The aim here is to find the strain along [001] under uniaxial stress at which AlIn5P6 (P-4m2) attains a mean nearest-neighbour distance of 2.5372 Å, to within 0.0006 Å. The answer comes from calculations with PBE, run in VASP. Within this study, a crystal can be computed at -2.4, -1.2, 0, +1.2 and +2.4 % only.

At +2.4 %, the starting point, the calculation returns 2.5407 Å.

It is well established that stretching a crystal usually moves its atoms apart. As the current result was too high, the setting 0 % was the sensible next choice, and it returned 2.5337 Å.

The two latest results, joined by a straight line, suggest about +1.2 %. At +1.2 %, the closest available value, the calculation gives 2.5369 Å.

This meets the target within the tolerance, and three runs were needed in all.